**CsYO2 (P6_3/mmc): setting the density with the pressure**

Using SevenNet-l3i5 in SevenNet 0.13.0, we look for the pressure that brings the density of CsYO2 (P6_3/mmc) to 5.82 g/cm³, with a tolerance of 0.02 g/cm³. The available settings are limited to 0, 1.5, 3, 4.5 and 6 GPa.

At 1.5 GPa, the first calculation yields 5.66 g/cm³. Our current value is too low, and pressure raises the density. The search therefore moves to 4.5 GPa, which gives 5.85 g/cm³. Between 1.5 GPa and 4.5 GPa the value passes the target. Trying 3 GPa, inside that range, we get 5.76 g/cm³. Between the neighbouring settings 3 GPa and 4.5 GPa, the results bracket the target of 5.82 g/cm³, but neither lies within the tolerance. So no available setting works here. The nearest is 4.5 GPa, giving 5.85 g/cm³, and a straight line between the two results suggests the target would be met at about 4.0 GPa.